Goal: the strain along a shortest lattice vector under uniaxial stress where InS (single layer)'s electron affinity comes to 4.610 eV, within 0.010 eV. Calculations are done with PBEsol in VASP. The choice of setting is limited to 0, +1.5, +3 and +4.5 %.

We begin at 0 % and get 4.488 eV.

Run one used an end setting and came out too low. That leaves settings on one side only. Next is +3 %, which gives 4.613 eV.

This is within the tolerance of the target value. We stop here after two runs.